### Search among crystals that contain phosphorus by cohesive energy

This section searches 12 crystals that contain phosphorus for one with a cohesive energy of 1.91 eV/atom, within 0.07 eV/atom, calculating one candidate at a time with Hartree-Fock in VASP. With HSE06, the crystal structures had been relaxed prior to the calculations reported here.

Below, each candidate appears with its known mean atomic mass.

| candidate | structure | mean atomic mass (u) |
|---|---|---|
| Ga2SbP | P-4m2 | 73 |
| GaP | zinc blende | 50 |
| B2AsP | Cm | 32 |
| B4AsP3 | Cm | 26 |
| ZnGeP2 | P-4m2 | 50 |
| Cu3P | ReO3 type | 55 |
| ZnSiP2 | P-4m2 | 39 |
| Na3P | ReO3 type | 25 |
| AlB2SbP2 | P3m1 | 39 |
| ZnInPTe | R3m | 85 |
| BP | wurtzite | 21 |
| PNO | I2_12_12_1 | 20 |

For crystals that contain phosphorus, earlier results point to a trend: a higher mean atomic mass mostly comes with a lower cohesive energy. The choice of candidates follows it.

A first calculation, for B4AsP3, yields a cohesive energy of 3.21 eV/atom. The next candidate, Cu3P, has a higher mean atomic mass (55 u), as the last result was too high. It gives 1.41 eV/atom. For ZnSiP2, chosen for its lower mean atomic mass of 39 u after a result that was too low, the calculation gives 1.89 eV/atom. That is close enough to 1.91 eV/atom, so the search stops after three runs.